# How the biaxial strain in the (10-10) plane can be chosen to give AlGaCu2O4 (P-3m1) a required mean nearest-neighbour distance

Our question concerns AlGaCu2O4 (P-3m1): for which biaxial strain in the (10-10) plane is its mean nearest-neighbour distance equal to 1.893 Å, within a tolerance of 0.002 Å? We answer it by calculation, using SIESTA with LDA+U. The calculations can be carried out only at the following settings: 0, +1.2, +2.4 and +3.6 %.

A first calculation is made at 0 %. The result is 1.861 Å. The value so far is too low. We know that stretching a crystal usually moves its atoms apart, so the next setting to try is +2.4 %. It gives 1.892 Å. This lies within the tolerance, and we stop the search at this point.